# Screening crystals that contain niobium for a set value of formation energy

Which of 15 crystals that contain niobium has a formation energy of -0.8024 eV/atom, within 0.0500 eV/atom? We calculate the formation energy for one candidate at a time, with PET-OMat-S in UPET. For each candidate, the mean nearest-neighbour distance from earlier calculations is listed below.

```
candidate     structure  mean nearest-neighbour distance (Å)
Ti3NbSi4           Pmmm                                 2.60
TiTaNbC3          P-3m1                                 2.21
TiNb5Co8Ag2        P2/m                                 2.51
NbMoAs2            Imm2                                 2.59
NbAl2Co8Ag         P3m1                                 2.46
NbCrMo4N6          P3m1                                 2.15
HfNb4N5            C2/m                                 2.19
TiNbCoRu           P4mm                                 2.63
NbAlAgRu          I-4m2                                 2.71
HfNbC2             Fmmm                                 2.27
TaNb3CN3           Pmm2                                 2.20
Ti2NbNiSi8         Pmm2                                 2.49
Ta2NbVN4           Pmm2                                 2.19
Hf2TiNb2C2N3       Imm2                                 2.21
ZrNbN2             R-3m                                 2.26
```

Earlier results for crystals that contain niobium show that those with a larger mean nearest-neighbour distance mostly have a higher formation energy. This guides the choice.

Starting with NbAlAgRu, we obtain a formation energy of -0.0062 eV/atom. Too high. We move to a smaller mean nearest-neighbour distance and take HfNbC2 (2.27 Å), which gives -0.7868 eV/atom. This crystal is therefore the one looked for. Search complete after two runs.